### Search among crystals of three elements for a target volume per atom

Candidates are taken from 11 crystals of three elements and calculated one by one with the unnamed plane-wave code at the PBE level, until one has a volume per atom within 1.0 Å³ of 30.8 Å³.

The following table lists the known mean atomic mass of each candidate.

| candidate | structure | mean atomic mass (u) |
|---|---|---|
| Ge2Sb2O | I4/mmm | 81.0 |
| Zn3BeTe4 | I-42m | 89.4 |
| WSi2C3 | P6/mmm | 46.0 |
| Zn3CdTe4 | Pmm2 | 102.4 |
| Zn4BeO | P-6m2 | 47.8 |
| BaHgI4 | P2/m | 140.9 |
| Mg3CdS4 | P-4m2 | 39.2 |
| Zr2AlN3 | P-3m1 | 41.9 |
| CaCuH2 | P4/mmm | 26.4 |
| La3LuO2 | I4/mmm | 103.9 |
| PdGe3F4 | Pm-3m | 50.0 |

Trend used for selection, valid for crystals of three elements: a higher mean atomic mass usually goes with a larger volume per atom, according to earlier results.

Candidate 1: Mg3CdS4, result 23.8 Å³.

Since the value is below the target, PdGe3F4 is chosen for its higher mean atomic mass (50.0 u). Result: 16.0 Å³.

For PdGe3F4, the deviation from the target increased despite the trend in mean atomic mass. The rule of thumb does not hold in every case. Since the value is below the target, Zn3CdTe4 is chosen for its higher mean atomic mass (102.4 u). Result: 31.1 Å³.

The result matches 30.8 Å³, so this crystal is the one sought. The search ends after three runs.